The aim here is to find the biaxial strain in the (001) plane at which SiS2 (I-42d) has a phonon-limited electron mobility at 300 K of 125 cm²/(V s), give or take 2 cm²/(V s), using calculations with PBEsol in Quantum ESPRESSO. Mobilities combine HSE06 bands (VASP) with GGA electron–phonon couplings (Quantum ESPRESSO). The choice is limited, as the calculations can be carried out only at -4.5, -3, -1.5 and 0 %.

The first run, at -4.5 %, gives 162 cm²/(V s). The search began at an extreme setting, and the result came out too high. That leaves settings on one side only. Trying -1.5 % next gives 138 cm²/(V s).

A straight line through the last two runs reaches the target at about +0.1 %. The nearest available setting is 0 %, which gives 126 cm²/(V s). Close enough to the target of 125 cm²/(V s), that result ends the search.